Out of 14 films that contain aluminium, the aim was to find one with a surface energy of 1.286 J/m², allowing 0.020 J/m². Candidates were calculated one after another with EAM in LAMMPS 22 Jul 2025. Earlier calculations had given the mean nearest-neighbour distance for every candidate. These values are collected in the following table.

```
candidate      crystal structure    film  mean nearest-neighbour distance (Å)
TiAl2(010)                  Cmmm  12.1 Å                                 2.81
Al3Cu2(101)               I4/mmm   8.2 Å                                 2.54
Al2Ni(100)                  C2/m   6.4 Å                                 2.58
Al6Ag(100)                  C2/m  13.0 Å                                 2.79
Al2Cu2Pt(001)               C2/m   4.5 Å                                 2.58
Al3Ag(11-20)               P-6m2  13.0 Å                                 2.78
Al2Cu3(001)                 C2/m   8.5 Å                                 2.51
Al2Cu(010)                  Cmcm  11.7 Å                                 2.63
Al5Ni(100)                  Cmmm   5.9 Å                                 2.62
Al4Ni3(001)                 C2/m  13.7 Å                                 2.39
Al2CuAg(110)                P4mm   9.9 Å                                 2.70
Al3Ni(11-20)                R-3m   8.4 Å                                 2.54
AlNiCu(11-20)               P3m1   4.0 Å                                 2.52
Al4Cu(001)                  Immm  14.0 Å                                 2.65
```

Among films that contain aluminium, earlier results showed that the surface energy was mostly lower where the mean nearest-neighbour distance was larger. The search followed this trend.

The first candidate was Al4Ni3(001), whose surface energy came out as 1.644 J/m². Since the last result was too high, a candidate with a larger mean nearest-neighbour distance was taken. For Al2Ni(100) (2.58 Å), 1.292 J/m² was obtained. The result was within the tolerance of the target, which identified this crystal as the one sought.